Which of 12 films that contain fluorine has an electron affinity of 4.2 eV, within 0.2 eV? We answer this by calculating the electron affinity with PBE in GPAW 26.7.0, one candidate after the other. For each candidate, the mean nearest-neighbour distance is already available from earlier calculations. The values are as follows.

| candidate | crystal structure | film | mean nearest-neighbour distance (Å) |
|---|---|---|---|
| Al4As3F3(010) | Cm | 7.9 Å | 2.06 |
| SrMgF4(010) | Cmc2_1 | 14.7 Å | 2.07 |
| NaF(001) | rock salt | 9.4 Å | 2.34 |
| Cd2SnF6(100) | I4/mmm | 4.0 Å | 2.22 |
| YF3(010) | Pnma | 6.9 Å | 2.22 |
| CoNiF4(010) | Cmmm | 6.7 Å | 2.00 |
| NaMnF4(001) | P2_1/c | 8.4 Å | 1.93 |
| RbAlF4(100) | P4/mbm | 10.4 Å | 1.98 |
| BaCaF4(11-20) | R-3m | 8.4 Å | 2.38 |
| Na2ClF(110) | P4/mmm | 5.3 Å | 2.44 |
| Sr2NF(11-20) | R-3m | 3.8 Å | 2.36 |
| CaMgF4(010) | Cmmm | 3.6 Å | 2.10 |

Earlier results for films that contain fluorine show that those with a larger mean nearest-neighbour distance mostly have a smaller electron affinity. This guides which candidate to try next.

Our first calculation, for CoNiF4(010), gives an electron affinity of 6.0 eV. The target lies below this result, so the search continues with Cd2SnF6(100), which has a larger mean nearest-neighbour distance of 2.22 Å. It yields 4.2 eV. That settles it after two runs: this crystal is the one we were looking for.